This search covers 14 crystals of space group P-3m1. The target effective hole mass is 0.7 mₑ, within 0.1 mₑ. Candidates are calculated one after the other with PBEsol in VASP.

Earlier calculations give the band gap of each candidate. The table lists them.

```
candidate	band gap (eV)
Li2ZrN2	1.69
Hf2SnO6	2.62
LuGa2BiO6	1.65
Ti2CN4	0.90
Cs4CuIrC4	0.87
CaMg2Se3	2.24
Cs3Sn2PbBr9	0.58
BaZn2P2	0.50
Ba3HfTi2O9	2.17
CaAg2S2	0.77
Cs3Cd2PbF9	3.08
Li2CuI3	1.62
SrNb2Sn3O9	2.08
YInN2	0.74
```

For crystals of space group P-3m1, earlier results link band gap and effective hole mass. A larger band gap mostly comes with a larger effective hole mass. The choice below follows this.

The first candidate, BaZn2P2, gives 0.2 mₑ. The last result is too low, so the search moves to a larger band gap. Li2CuI3 (1.62 eV) gives 0.9 mₑ. Above the target. Next candidate: Ti2CN4, with a smaller band gap of 0.90 eV. Result: 1.0 mₑ. Ti2CN4 moved the value away from the target, against the rule of thumb. The band gap alone does not decide the result. The search continues. To bring the value down, we pick a crystal whose band gap is smaller: YInN2, at 0.74 eV. The result is 0.4 mₑ. A straight line through the last two results puts the target at a band gap of about 0.82 eV. Closest among those left is CaAg2S2 (0.77 eV), which gives 0.4 mₑ. Below the target. Next candidate: Cs4CuIrC4, with a larger band gap of 0.87 eV. Result: 0.6 mₑ. This crystal is the one sought. The search ends.